### On the pressure required for a given minimum direct gap of Hf2Ti3O10 (R-3m)

The question considered here is which pressure gives Hf2Ti3O10 (R-3m) a minimum direct gap of 1.695 eV, to within 0.005 eV. It is answered with PBE calculations carried out in CP2K 2026.2. The set of settings at which calculations were possible is limited to 0, 5, 10 and 15 GPa.

A first run is made at 0 GPa, giving 1.597 eV. A value that is too low at an extreme setting leaves only one direction open. Accordingly, 5 GPa was examined next, and it gave 1.633 eV.

Drawing a straight line through the two most recent results suggests about 13.6 GPa. The run is therefore made at 15 GPa, the nearest available setting, and yields 1.695 eV. With this result inside the tolerance, the search is complete after three runs.